There are 12 crystals that contain silver to choose from. The target is a Young's modulus of 39.29 GPa, with a tolerance of 4.00 GPa. The candidates are calculated one after another with PET-OMat-S in UPET.

Earlier calculations give the formation energy for every candidate. We collect them in the following table.

```
candidate	formation energy (eV/atom)
NiAg3 (Pmm2)	0.18
BaTiAg2S4 (I222)	-1.08
AlCuAg (half-Heusler)	0.10
CrAgTe2 (P-3m1)	-0.13
Mg6AgAu (P4/mmm)	-0.22
Ti2Al5Ag (P2)	-0.16
Y4InAgHg2 (R-3m)	-0.47
In2NiCu4Ag (Pm)	0.02
Y2AlAg5 (R-3m)	-0.28
CuAgRh (P3m1)	0.14
Co3Ag (Pmmn)	0.31
Cu3AgP4Se4 (Pm)	-0.11
```

We use a trend to guide the search. For crystals that contain silver, earlier results link a higher formation energy to a higher Young's modulus in most cases.

For the first run, I chose Y4InAgHg2. Its calculated Young's modulus is 56.32 GPa. The last result is above the target. So I looked for a lower formation energy. BaTiAg2S4 has a formation energy of -1.08 eV/atom and gives 37.74 GPa. The target of 39.29 GPa is met within the tolerance. The search over crystals took two runs.